In this example we search 10 crystals that contain indium for one with a volume per atom of 14.9 Å³, within 0.7 Å³. Each candidate's volume per atom is calculated in turn with PBE in CP2K. The following table gives the mean atomic mass of each candidate. These values are already known.

| candidate | structure | mean atomic mass (u) |
|---|---|---|
| In2GeSnO6 | R3 | 51.7 |
| In4CoAu | R-3m | 119.2 |
| AlInCu2O4 | P-3m1 | 41.6 |
| AlIn5N6 | R3 | 57.1 |
| Al3InSb2As2 | Fmm2 | 73.6 |
| Sc2AlGaIn2N6 | Cm | 41.7 |
| SrGa2In2 | Imm2 | 91.3 |
| In2BiP | R3m | 117.4 |
| TaIn2SbO8 | Cm | 55.0 |
| InTe | NiAs type | 121.2 |

Among crystals that contain indium, a higher mean atomic mass has mostly gone with a larger volume per atom in earlier results, and this helps us decide what to try next.

First, In2BiP: the calculation gives 33.3 Å³.

The result is above the target, so the next candidate should have a lower mean atomic mass. We choose Sc2AlGaIn2N6, with 41.7 u, and get 13.9 Å³.

That is too low, so we pick a crystal with a higher mean atomic mass: In2GeSnO6, whose mean atomic mass is 51.7 u. It gives 13.5 Å³.

Against the rule of thumb, In2GeSnO6 takes us further from the target. This shows that mean atomic mass is not the only thing that matters, but we continue. Since the value is too low, we look for a higher mean atomic mass. AlIn5N6 has 57.1 u, and its result is 15.2 Å³.

The result is near enough to 14.9 Å³, and this crystal is the one we wanted.